## Finding the biaxial strain in the (100) plane that gives NbV2WO8 (Cmm2) a chosen density

At what biaxial strain in the (100) plane does the density of NbV2WO8 (Cmm2) reach 6.890 g/cm³, within 0.020 g/cm³? Calculations with PBEsol in VASP answer this. The choice of settings is fixed. Calculations can be done at -2.4, -1.2, 0, +1.2 and +2.4 %, and at no other values.

First try: 0 %. This gives 6.643 g/cm³. Here the result is too low. It is known that stretching a crystal usually lowers its density. Following this, we try -1.2 %. It yields 6.768 g/cm³. The linear estimate from the last two runs is -2.4 %. Nearest to that is -2.4 %, which gives 6.897 g/cm³. The result matches 6.890 g/cm³ within the tolerance. We stop here.

The next table collects the runs described above. Their order is the order in which they were made.

| strain (%) | density (g/cm³) |
|---|---|
| 0 | 6.643 |
| -1.2 | 6.768 |
| -2.4 | 6.897 |